**Selecting from crystals that contain phosphorus by minimum direct gap**

Goal: a minimum direct gap of 0.50 eV (tolerance 0.06 eV) among 13 crystals that contain phosphorus. Method: HISS+SOC in the unnamed plane-wave code, one candidate per run. The geometries come from a prior relaxation with r2SCAN.

Known mean atomic mass of the candidates:

```
candidate          mean atomic mass (u)
Ga3In2P5 (I-4m2)                     59
B5SbAs3P (R3m)                       43
AlGa4P4N (R3m)                       44
In2AsP (P3m1)                        84
Cd2Ge2Sb3P (C2)                      96
AlGa3InP5 (R3m)                      51
Ga2InAs2P (P3m1)                     73
Ga3B2P5 (R3m)                        39
Cu2AgPSe4 (I-42m)                    73
AlGaSbP (P3m1)                       62
Al5SbAs3P (R3m)                      51
Mg2Ge2Sb3P (C2)                      74
Zn2Ge2Sb3P (C2)                      84
```

Earlier results for crystals that contain phosphorus link the two properties: a higher mean atomic mass mostly means a smaller minimum direct gap. I pick the candidate accordingly.

My first calculation was for Mg2Ge2Sb3P. It gave 1.33 eV. The result is above the target. Next came Cd2Ge2Sb3P, with a higher mean atomic mass of 96 u, which gave 0.51 eV. With this result inside the tolerance, I have found the crystal, after two runs.